## Search over biaxial strain in the (110) plane for a wanted mean nearest-neighbour distance of Ga2SbAs (P-4m2)

The question was at which biaxial strain in the (110) plane the mean nearest-neighbour distance of Ga2SbAs (P-4m2) reaches 2.5217 Å, within 0.0020 Å. It was answered by calculations with SCAN in VASP. No runs can be made at settings other than -1.6, -0.8, 0, +0.8 and +1.6 %.

At 0 %, the first run gave 2.5293 Å. Because the result so far was too high and stretching a crystal usually moves its atoms apart, -1.6 % was chosen next. It gave 2.5126 Å.

By a linear estimate through the last two runs, about -0.73 % would be needed. At -0.8 %, the nearest setting available, 2.5216 Å was obtained. The tolerance is met by this value, so the search was concluded.